# Tuning the shortest interatomic distance of InSb (zinc blende) by isotropic strain

The search concerns InSb (zinc blende) and asks which isotropic strain brings its shortest interatomic distance to 2.772 Å, within 0.008 Å. The answer is obtained from r2SCAN calculations in the unnamed plane-wave code. Calculations are available only at -2.9, -1.47, -1.21, 0, +0.82, +0.86 and +1.15 %.

At −1.21 %, the starting point, the calculation gives 2.804 Å. The value obtained so far is too high. Since stretching the lattice lengthens the bonds, the next setting is −1.47 %, which gives 2.797 Å. A straight line through the last two runs reaches the target at about −2.399 %. The nearest available setting lies at −2.9 %, where the result is 2.756 Å. Although 2.772 Å lies between the results for −2.9 % and −1.47 %, which are adjacent among the available settings, both results lie outside the tolerance. The best available setting is therefore −2.9 %, with 2.756 Å. Linear interpolation between the two gives approximately −2.342 % as the point where the target would be met.